### Tuning the lattice parameter c of AuCl (I4_1/amd) by share of Cl replaced by Br

The task is to find the share of Cl replaced by Br that brings the lattice parameter c of AuCl (I4_1/amd) to 8.553 Å within 0.030 Å. To this end, calculations were performed with PBEsol in the unnamed code. Only the settings 0, 25, 50, 75 and 100 % are open to calculation in the present work.

The initial run was made at 75 % and produced 8.828 Å.

As the value is too high and the direction of the dependence is not yet known, a second run followed at 25 %, with the result 8.557 Å. This lies within the tolerance of the target, and the search is concluded after two runs.